A scan over the pressure to reach a wanted lattice parameter b for TaNb3O8 (C2/m)

For TaNb3O8 (C2/m), we look for the pressure at which the lattice parameter b comes to 5.78 Å within 0.01 Å. All runs use PBEsol and are done in CP2K 2026.2. Runs can be done at 0, 5, 10 and 15 GPa, but not at any setting in between or beyond.

We start at 10 GPa and get 5.70 Å.

The current result is too low. Given that pressure usually shortens the lattice parameters, the setting 5 GPa is the sensible next step, and it yields 5.74 Å.

Drawing a straight line through the last two points puts the target near 0.0 GPa, so we run at 0 GPa, the closest setting available, and get 5.78 Å.

That is close enough to the target of 5.78 Å, so the search ends after three runs.